To find out which pressure gives CdSe (zinc blende) a change in volume per atom of -6.435 %, within 0.300 %, we carry out a series of PET-OMat-S calculations in UPET 0.3.1. Calculations are available only at the following settings: 1, 2, 3 and 4 GPa.

We begin at 2 GPa and obtain -4.014 %. Since the result is too high and one point says nothing about the trend, we add a run at 3 GPa. It gives -5.706 %. Since the last step helped but fell short, we take a further step to 4 GPa, which gives -7.241 %. The two neighbouring settings 3 GPa and 4 GPa bracket the target of -6.435 %, and neither comes within the tolerance. The nearer result belongs to 3 GPa and equals -5.706 %. Drawing a straight line between the two results suggests that the target would be reached at about 3.5 GPa.